Tuning the volume per atom of SnSe2 (CdI2 type) through the biaxial strain in the (0001) plane

Target: a volume per atom of 24.285 Å³ for SnSe2 (CdI2 type), within 0.060 Å³. The biaxial strain in the (0001) plane is varied in SevenNet-0+D3(BJ) runs with SevenNet. We can run at -3, -1.5, 0, +1.5 and +3 % only.

A first run at 0 % yields 24.891 Å³.
Stretching a crystal usually gives it more volume. With the current value too high, the next setting is -1.5 %, which yields 24.564 Å³.
The linear estimate from the last two runs is about -2.8 %, so the next run is at -3 %, the nearest setting: 24.267 Å³.
The result is within tolerance, which ends the search after three runs.